The biaxial strain in the (111) plane at which the band gap of SiC (zinc blende) reaches 2.15 eV, within 0.01 eV, is sought by calculations with G0W0@PBE in VASP. Structural relaxation had been carried out separately, with PBE, prior to these calculations. The available settings are limited to -1.5, -1, -0.5 and 0 %.

A value of 2.21 eV results from the initial run at -0.5 %. The value lies above the target. To establish the direction, a further run is made at 0 %, which gives 2.23 eV. The direction of the last step was incorrect. A run on the opposite side, at -1 %, gives 2.18 eV. A straight-line estimate through the last two points gives about -1.60 %. The nearest available setting is -1.5 %, and it yields 2.15 eV. This is within the tolerance, and the search ends after four runs.